Search among crystals that contain titanium for a given density

The question is which of 14 crystals that contain titanium has a density of 5.55 g/cm³, within 0.30 g/cm³. The density is calculated for one candidate at a time with r2SCAN in the unnamed plane-wave code.

Already known for each candidate is the mean atomic mass, as listed here:

```
candidate     structure  mean atomic mass (u)
TiTaAlC           P-6m2                 66.95
Ti2Pd            I4/mmm                 67.38
TiCoCu             Imma                 56.78
TiZn          CsCl type                 56.62
HfTi3O8            Amm2                 37.51
TiAlIrRu          F-43m                 92.03
TiH2             rutile                 16.63
Ti2Al5Ag           Amm2                 42.31
ZrTiW2N4          I-4m2                 70.35
Ti3Ta3Cu2Ru4      P-3m1                101.49
Zr2TiZn          P4/mmm                 73.92
Zr2HfTiN4         I-4m2                 58.10
TiSF2            P4/mmm                 29.48
Ti3MoS8            Cmmm                 41.34
```

Earlier results for crystals that contain titanium indicate that those with a higher mean atomic mass mostly have a higher density, and the choice was guided by this.

For TiH2, taken as the first candidate, 3.38 g/cm³ is obtained. To bring the result up, HfTi3O8 was tried, having a higher mean atomic mass of 37.51 u. It gives 5.62 g/cm³. The result lies within tolerance, so this is the crystal being searched for.